Calculations with the unnamed code at the PBEsol level were used to find the biaxial strain in the (010) plane for which the in-plane stress of HfVO4 (Pc) lies within 0.500 GPa of 2.611 GPa. Only a fixed set of settings could be run, namely -1.5, -0.75, +0.75 and +1.5 %.

My first calculation was made at -0.75 % and gave -2.481 GPa.

It is known that more stretching needs more tensile stress. Because the current value was too low, this pointed to +1.5 % as the next setting, and the run there gave 4.514 GPa.

From a straight line through the previous two runs, I estimated about +0.89 %. The nearest setting available was +0.75 %, where the value came out as 2.360 GPa.

The result meets the target of 2.611 GPa within the tolerance, which ended the search after three runs.